We search for the biaxial strain in the (001) plane that brings the volume per atom of Ti2CdPb (Pmmm) to 19.251 Å³, with a tolerance of 0.040 Å³. Each run uses WC in SIESTA 5.4.2. Only the settings -1.5, -0.75, 0, +0.75 and +1.5 % are available for runs.

A first run at -0.75 % returns 19.044 Å³. So far the result is too low. We know that stretching a crystal usually gives it more volume. This points to 0 % as the next setting, which gives 19.224 Å³. This falls within the tolerance. The search is complete after two runs.